We want to find the pressure at which S (P3_221) has a mean nearest-neighbour distance of 2.0951 Å, give or take 0.0006 Å. To get there, we run PBE+D3(BJ) in ABINIT. We can only run it at 0, 1.5, 3 and 4.5 GPa, so those are the settings to pick from.

First try: 0 GPa, which gives 2.0838 Å.
Too low on the first try, and that was at the end of the range, so there is nothing further in that direction. We go to 1.5 GPa, which comes out at 2.0880 Å.
A linear estimate based on the last two runs says about 4.0 GPa. The nearest setting we have is 4.5 GPa, giving 2.0955 Å.
This result meets the target within the tolerance, and with three runs made, we're finished.